Among 13 crystals that contain niobium, we look for a bulk modulus of 259.23 GPa, allowing 5.00 GPa. Candidates are calculated one after another with PET-OMat-S in UPET. Earlier calculations give the formation energy of each candidate, listed below.

| candidate | structure | formation energy (eV/atom) |
|---|---|---|
| Zr2NbCN2 | P-3m1 | −1.2535 |
| NbCr2Ga | Ama2 | 0.0156 |
| TaNbP4 | Cm | −0.6274 |
| NbMnSi2 | Pmn2_1 | −0.4134 |
| TaNbC | P-3m1 | −0.5738 |
| Ta5NbC2N4 | Imm2 | −0.8960 |
| NbSiC2 | P-4m2 | 0.2040 |
| NbV3C4 | Pm-3m | −0.4178 |
| Nb2VB3 | I4/mmm | −0.4837 |
| Hf3Nb3C2N4 | Cm | −1.2308 |
| NbGaBi | Cc | 0.0111 |
| Zr2NbMo3N6 | P3m1 | −0.8383 |
| TaNbMo2 | Pmmm | −0.0758 |

In earlier results for crystals that contain niobium, candidates with a higher formation energy were mostly those with a lower bulk modulus. This informs which one we try next.

We start with Nb2VB3, which gives 231.06 GPa.

The result is below the target. Next is TaNbP4, with a lower formation energy of −0.6274 eV/atom, giving 138.88 GPa.

The result for TaNbP4 moved away from the target, against the rule of thumb, so the formation energy is not all that counts. We continue the search. Since the value falls short, we try Hf3Nb3C2N4, whose formation energy is lower at −1.2308 eV/atom. It gives 260.84 GPa.

This crystal fits the search, and no further candidates need to be checked.